I looked for the pressure at which CoRh (P4/mmm) has a lattice parameter c of 10.5749 Å, allowing 0.0100 Å either way, and used PBE in VASP for every run. The settings are limited to 0, 3, 6 and 12 GPa, so any run has to use one of them.

The search began at 12 GPa, with a result of 10.4863 Å.

The value so far is too low. Since pressure usually shortens the lattice parameters, I moved to 3 GPa, which gave 10.6241 Å.

A linear estimate from the last two runs points to about 6.2 GPa. I used 6 GPa, the closest available setting, and it gave 10.5751 Å.

Since this lies within the tolerance, no further runs were needed. The search took three runs in total.

The runs described above appear in the table below, earliest first.

| pressure (GPa) | c (Å) |
|---|---|
| 12 | 10.4863 |
| 3 | 10.6241 |
| 6 | 10.5751 |